At which strain along [100] under uniaxial stress does the uniaxial stress of NiWSe4 (P2/c) come to 0.7 GPa, within 0.1 GPa? This is determined from PBEsol calculations carried out in the unnamed code. The set of settings at which runs are possible is limited to -1.5, -0.75, +0.75 and +1.5 %.

The initial run is made at +1.5 % and yields 1.4 GPa.

The current value is too high. It is known that more stretching needs more tensile stress. The search therefore moves to +0.75 %, which yields 0.7 GPa. This value meets the target of 0.7 GPa within the tolerance, and no further run is needed.